Finding the pressure that gives SiS2 (P3_221) a chosen maximum zone-centre phonon frequency without LO shift

Here we search for one setting. What pressure brings the maximum zone-centre phonon frequency without LO shift of SiS2 (P3_221) to 542.86 cm⁻¹? We accept any result within 1.00 cm⁻¹. The runs use the unnamed code with PBEsol. The answer must come from the settings we can actually run. Those are 0, 1.5, 3 and 4.5 GPa, and only those.

We start at 0 GPa. The result is 534.28 cm⁻¹. We started at the extreme setting. The value was too low. So we can only move in one direction, and 3 GPa comes next. It gives 549.00 cm⁻¹. A linear estimate from the last two runs puts the target near 1.7 GPa. We take the closest setting we have, 1.5 GPa. The result is 542.20 cm⁻¹. This is close enough to the target of 542.86 cm⁻¹. We stop here.